Calculations with LDA in VASP are used to find the biaxial strain in the (001) plane at which the volume per atom of NaCuS (P4/nmm) comes to 16.042 Å³, within 0.030 Å³. Runs are possible at 0, +1, +2 and +3 %, and not at any setting in between.

A first run is made at 0 %. It gives 15.621 Å³. It is known that stretching a crystal usually gives it more volume. As the value obtained so far is too low, the search moves to +1 %, and the result there is 15.800 Å³. Following a straight line through the last two runs, the target lies near +2.4 %. The next run uses +2 %, the nearest setting, and gives 15.977 Å³. Moving on in the same direction, the next run at +3 % gives 16.150 Å³. The search ends without a match. The target, 16.042 Å³, lies between the results of the neighbouring settings +2 % and +3 %, and both miss it by more than the tolerance. The nearest is +2 % at 15.977 Å³, and linear interpolation places the target near +2.4 %.